Biaxial strain in the (001) plane needed for a chosen strain normal to the plane in Fe7Co6Ni (P2/m)

Question: at which biaxial strain in the (001) plane does the strain normal to the plane of Fe7Co6Ni (P2/m) come to −0.673 %, within 0.100 %? I answer it with PET-OMat-S calculations in UPET 0.3.1. I have no settings other than -1, -0.5, +0.5 and +1 % to work with.

The first run, at −1 %, gives 1.335 %.

The value so far is too high. Since a crystal that is stretched in a plane usually gets thinner across it, I moved to +0.5 %, which gave −0.685 %. This is close enough to −0.673 %. The search ends after two runs.